**Matching a target change in volume per atom within point defects in crystals that contain cadmium**

Question: which of 10 point defects in crystals that contain cadmium reaches a change in volume per atom of −0.81 %, within 0.10 %? I answer it one calculation at a time, with Stillinger-Weber in LAMMPS. Each candidate's distance to the site's neighbours, taken from earlier calculations, is shown below.

| candidate | crystal structure | defect | mean distance to neighbours (Å) |
|---|---|---|---|
| Zn2Cd2SeS3 | R3m | Hg-doped, cell of 48 atoms | 2.51 |
| CdHgSeS | P3m1 | Te-doped, cell of 36 atoms | 2.73 |
| Cd2HgTe2Se | P3m1 | Zn-doped, cell of 24 atoms | 2.62 |
| Cd2HgS3 | P3m1 | Se-doped, cell of 36 atoms | 2.60 |
| Cd8Te3Se5 | Cm | S-doped, cell of 32 atoms | 2.58 |
| CdSe | wurtzite | 4.17% Zn | 2.50 |
| Cd3HgS4 | P-43m | Zn-doped, cell of 32 atoms | 2.40 |
| ZnCd2S3 | P3m1 | Hg-doped, cell of 24 atoms | 2.51 |
| Cd3SeS2 | P3m1 | Te-doped, cell of 36 atoms | 2.72 |
| ZnCd3Se4 | P-43m | S-doped, cell of 32 atoms | 2.51 |

Among point defects in crystals that contain cadmium, a larger distance to the site's neighbours has mostly gone with a larger change in volume per atom in earlier results. This guides my choice. S-doped Cd8Te3Se5 comes first. It gives −0.66 %. The result is above the target, so the next pick has a smaller distance to the site's neighbours. That is Hg-doped Zn2Cd2SeS3, with 2.51 Å, and it gives 0.06 %. The result for Hg-doped Zn2Cd2SeS3 moved away from the target, against the rule of thumb. So the distance to the site's neighbours is not all that counts. I continue. Since the result is too high, we move to Zn-doped Cd3HgS4, whose distance to the site's neighbours of 2.40 Å is smaller. Its result is −1.42 %. Below target. The next choice is CdSe with 4.17% Zn, with a larger distance to the site's neighbours of 2.50 Å, giving −0.78 %. So this is the one, and I stop here.